Calculations with PET-OMat-S, run in UPET, are used to find the biaxial strain in the (110) plane at which GaInCdSe4 (I-4) has a volume per atom of 27.82 Å³ to within 0.09 Å³. The choice of setting is confined to -4.5, -3, -1.5 and 0 %.

First run: 28.47 Å³ at 0 %.

So far the value is too high. It is known that stretching a crystal usually gives it more volume. Accordingly, -1.5 % is tried next and gives 27.84 Å³.

That is close enough to 27.82 Å³, and the search finishes here.